Lattice parameter a of CaCN2 (R-3m) versus pressure: search for a target value

Target: a lattice parameter a of 3.57 Å for CaCN2 (R-3m), within 0.02 Å. The pressure is varied, and each run is calculated with r2SCAN in VASP 6.6.1. Results can be obtained for 0, 5, 10 and 20 GPa, but not for intermediate or other settings.

The first run, at 0 GPa, gives 3.69 Å. As the value is too high and pressure usually shortens the lattice parameters, the next run uses 10 GPa. The result is 3.50 Å. A straight line through the two latest results meets the target near 6.3 GPa, so 5 GPa is run next. It gives 3.58 Å. This satisfies the target within tolerance, and the search ends.